At which biaxial strain in the (010) plane does the density of SiGe (Cm) reach 4.06 g/cm³, within 0.01 g/cm³? Calculations with PBEsol in GPAW 26.7.0 can answer this. Runs were possible at a fixed set of settings only. These were -3, -2, -1 and 0 %.

The first run is at −1 %. It gives 3.96 g/cm³.

It is known that stretching a crystal usually lowers its density. With the value too low, the search turns to −2 %. The result there is 4.01 g/cm³.

A linear estimate from the last two results points to about −3.0 %. We run the closest setting, −3 %, and get 4.07 g/cm³.

The value is within the tolerance. No further runs are needed.